At which biaxial strain in the (0001) plane does the mean nearest-neighbour distance of BeSe (wurtzite) reach 2.220 Å, within 0.003 Å? PBEsol calculations in VASP are used to find out. The accessible settings are limited to -3, -1.5, 0, +1.5 and +3 %.

A first calculation at −3 % returns 2.177 Å. The current value is too low. It is known that stretching a crystal usually moves its atoms apart. Accordingly, −1.5 % comes next and yields 2.199 Å.

A straight line through the two latest results crosses the target at roughly −0.1 %. With 0 % as the nearest available setting, the run gives 2.221 Å. This meets the target: at 0 % the value is 2.221 Å, after three runs.